Exercise: at which biaxial strain in the (0001) plane does the in-plane stress of SiGe (R-3m) reach −0.977 GPa, within 0.200 GPa? Calculations with PBEsol in CP2K 2026.2 answer this. The search is restricted to -1, -0.5, +0.5 and +1 %, since no other settings can be run.

Start at +0.5 %: the result is 0.908 GPa. With the value too high and given that more stretching needs more tensile stress, the search moves to −1 %. Result: −1.925 GPa. The last two runs, joined by a straight line, meet the target at about −0.50 %. At −0.5 %, the nearest setting, the result is −0.943 GPa. This lies within the tolerance, so the search ends after three runs.